Finding the biaxial strain in the (001) plane that gives Zr2Rh (I4/mcm) a chosen mean nearest-neighbour distance

At what biaxial strain in the (001) plane does the mean nearest-neighbour distance of Zr2Rh (I4/mcm) come to 2.7679 Å, within 0.0020 Å? To answer this, we carried out r2SCAN calculations with the unnamed plane-wave code. Only the settings -2.25, -1.5, -0.75 and 0 % are accessible in these calculations.

The search begins at -0.75 %, with a result of 2.7902 Å. Our value is too high. We know that stretching a crystal usually moves its atoms apart, so the next setting to try is -1.5 %, and it yields 2.7792 Å. The linear estimate based on the last two runs is about -2.27 %. At -2.25 %, the nearest setting available, the result is 2.7688 Å. This is within the tolerance of the target, and the search ends here.